This memo sets out a search for the pressure giving Fe2Ni3Pt3 (Cmmm) a maximum atomic spin moment of 3.026 μB within 0.006 μB, using PBE calculations in FLEUR MaX-R8.1. The settings that can be calculated are 0, 5, 10, 15 and 20 GPa. Values in between cannot be run.

The first run, at 0 GPa, gives 3.140 μB.

Because the first setting was at the edge of the range and its value was too high, the remaining settings all lie in one direction. 5 GPa follows and returns 3.108 μB.

The last two runs, joined by a straight line, point to about 17.8 GPa. The run at 20 GPa, the nearest available, gives 3.022 μB.

The value falls within tolerance, which concludes the search after three runs.

The runs described above are listed below in the order in which they were carried out.

| pressure (GPa) | max. spin moment of an atom (μB) |
|---|---|
| 0 | 3.140 |
| 5 | 3.108 |
| 20 | 3.022 |